Calculations with r2SCAN in VASP 6.6.1 are used to find the biaxial strain in the (100) plane at which PdPtSi2 (P2_1/m) has a density of 10.211 g/cm³, to within 0.010 g/cm³. The choice is limited to -3, -2, -1 and 0 %, because runs were possible only at these settings.

A first run at 0 % results in 9.926 g/cm³. Up to this point the value was too low. It is known that stretching a crystal usually lowers its density, so the search moved to -2 % and obtained 10.124 g/cm³.

A straight line through the last two runs reaches the target at about -2.9 %. The nearest available setting is -3 %, which gives 10.206 g/cm³. The difference from the target is within the tolerance, and the search was complete after three runs.